Finding the strain along [1-100] under uniaxial stress that brings SiGe3 (P3m1) to a chosen volume per atom

At which strain along [1-100] under uniaxial stress does the volume per atom of SiGe3 (P3m1) reach 22.613 Å³, within 0.040 Å³? Calculations with PBE in CP2K answer this. Each candidate setting must come from this list: -2.4, -1.2, 0, +1.2 and +2.4 %.

A first calculation at 0 % yields 22.985 Å³. So far the result is too high, and physics points the way: stretching a crystal usually gives it more volume. The search therefore tries -2.4 % and obtains 22.637 Å³. This result lies close enough to the target of 22.613 Å³, and the search ends after two runs.